### Selecting a crystal from crystals that contain tungsten by its formation energy

The task is to find, among 9 crystals that contain tungsten, one with a formation energy of 0.2387 eV/atom to within 0.0200 eV/atom. I run r2SCAN+D3(BJ) in VASP 6.6.1 for one candidate after another.

For each candidate, the volume per atom from earlier calculations is:

| candidate | volume per atom (Å³) |
|---|---|
| W4Se7S (Cm) | 20.276 |
| WMo3Te7S (Pm) | 24.835 |
| WSe3 (ReO3 type) | 29.364 |
| ReWTe2Se2 (P3m1) | 23.035 |
| TaW3TeS7 (Cm) | 19.238 |
| WSe3 (P4/ncc) | 28.571 |
| W2Sn2Te3S5 (P3m1) | 22.757 |
| TaWMo2Se8 (Pmm2) | 20.839 |
| Ta2W2TeSe7 (Cm) | 21.946 |

In earlier results for crystals that contain tungsten, the formation energy was mostly higher when the volume per atom was larger. This guides the search.

The search begins with Ta2W2TeSe7. Its formation energy is -0.6764 eV/atom. That is too low, so I take a crystal with a larger volume per atom next: WSe3 (P4/ncc), whose volume per atom is 28.571 Å³. It gives -0.1294 eV/atom. The result is below the target. Next is WSe3 (ReO3 type), with a larger volume per atom of 29.364 Å³, which gives 0.2513 eV/atom. The search ends with WSe3 (ReO3 type), which gives 0.2513 eV/atom. I needed three runs.